At which biaxial strain in the (010) plane does the mean nearest-neighbour distance of VSiGe (F222) reach 2.56 Å, within 0.01 Å? Calculations with PBE in the unnamed code answer this. Runs can only be done at 0, +0.8, +1.6 and +2.4 %. Nothing in between is available.

We start at 0 % and obtain 2.52 Å. We know that stretching a crystal usually moves its atoms apart. With the value so far too low, the next setting to try is +1.6 %. It gives 2.56 Å. This meets the tolerance, which ends the search after two runs.